# Tuning the mean nearest-neighbour distance of B2SbAs (P-4m2) by biaxial strain in the (100) plane

For B2SbAs (P-4m2), the biaxial strain in the (100) plane is varied until the mean nearest-neighbour distance is within 0.0010 Å of 2.1691 Å. The runs use PBEsol in Quantum ESPRESSO. The available settings are limited to 0, +1, +2 and +3 %.

The initial run is at 0 %. It gives 2.1404 Å. The value so far is too low. Since stretching a crystal usually moves its atoms apart, the next setting is +1 %, which gives 2.1498 Å. The last two runs define a straight line that meets the target at about +3.1 %. Running at the nearest available setting, +3 %, gives 2.1692 Å. This meets the target within the tolerance. The search ends after three runs.